The aim here is to find the biaxial strain in the (11-20) plane at which the strain normal to the plane of Si2Ge3Sn3 (P3m1) reaches −0.58 %, within 0.06 %. This is done with calculations using PBEsol in VASP 6.6.1. No settings other than -1, -0.5, +0.5 and +1 % can be used in the calculations.

The search starts at −1 %, where the result is 0.69 %. The current result is too high. From physics it is known that a crystal that is stretched in a plane usually gets thinner across it. Following this, the next run used −0.5 % and gave 0.33 %.

This moved in the right direction, but not by enough. A run further on, at +1 %, gives −0.61 %. The result is within the tolerance, so the search is complete after three runs. If the runs are interpolated, the setting for exactly −0.58 % comes out as about +0.952 %.

All of these runs are collected in the following table, in the order they were carried out.

```
strain (%),normal strain (%)
-1,0.69
-0.5,0.33
1,-0.61
```